The aim is to find the strain along [100] under uniaxial stress at which Ga2InAsP2 (Imm2) has a minimum direct gap of 0.64 eV to within 0.01 eV, using PBE+D3(BJ) in CP2K. All structures were relaxed with PBEsol before these calculations. The settings open to us are limited to -2.4, -1.6, -0.8 and 0 %.

The run at 0 % comes out at 0.70 eV. Starting from an extreme setting gave a value above the target. That leaves only the settings on one side, and −0.8 % comes next, at 0.68 eV. Drawing a straight line through the last two results suggests about −2.40 %. The nearest setting we can use is −2.4 %, giving 0.60 eV. Linearly, the target should lie near −1.60 %. The closest setting available is −1.6 %, and it gives 0.64 eV. That meets the tolerance, and the search finishes after four runs.